In this exercise we look among 11 crystals of space group I4/mmm that contain oxygen for one with a band gap of 5.2 eV, within 0.1 eV. The band gap is calculated for one candidate at a time with G0W0@PBE in VASP. Before these calculations, all structures were relaxed with a different method, PBE. The following table shows the known mean atomic mass of all candidates.

\begin{tabular}{lr}
\hline
candidate & mean atomic mass (u) \\
\hline
BaO2 & 56 \\
CaO2 & 24 \\
Sr2TiO4 & 41 \\
Ba2HfO4 & 74 \\
SrO2 & 40 \\
SiPb2O4 & 72 \\
Ba2PbO4 & 78 \\
Sc2SeO2 & 40 \\
Ca2SiO4 & 25 \\
Ba2ZrO4 & 61 \\
SrLi2Ta2O7 & 48 \\
\hline
\end{tabular}

We can guide the search with a trend seen in earlier results for crystals of space group I4/mmm that contain oxygen: where the mean atomic mass is higher, the band gap is mostly smaller.

1. We start with SiPb2O4, whose band gap comes out as 1.8 eV.
2. That falls short of the target, so we move to Ca2SiO4, which has a lower mean atomic mass of 25 u. The calculation gives 6.8 eV.
3. Too high. A crystal with a higher mean atomic mass should bring us closer, so we try Sr2TiO4 with 41 u, which gives 3.8 eV.
4. Because the value is below the target, we look for a lower mean atomic mass and take SrO2 (40 u). Its result is 5.2 eV.

This crystal is therefore the one we were looking for, and the search ends here.